The goal is a density of states near the Fermi level of 0.54 states/eV per atom, within 0.01 states/eV per atom. The candidates are 11 crystals of space group P3m1. We compute them one by one using PBE in GPAW. The geometries were fixed in advance. They had been relaxed with rev-vdW-DF2.

One thing is known in advance: the mean atomic mass. This table gives it for each candidate.

```
candidate,mean atomic mass (u)
Si3GePb2C4,61.9
HfMoSnSe6,96.3
TaSi2C3,45.5
Si2Pb3C3,89.2
ReWTe3Se,138.6
CuGe2SnO5,45.3
Si2Sn3C3,56.0
ZrWSeS3,75.0
Si3GeSn2C4,44.2
TaWTe2Se2,129.7
Si2Ge3C3,38.8
```

Earlier results for crystals of space group P3m1 show a trend. Those with a higher mean atomic mass mostly have a higher density of states near the Fermi level. We use this to guide the choice.

We start with Si3GePb2C4. The result is 0.15 states/eV per atom. We fell short. So we pick ReWTe3Se, which has a higher mean atomic mass of 138.6 u. The result is 0.54 states/eV per atom. That is close enough to the target. This crystal is the one, and it took two runs to find.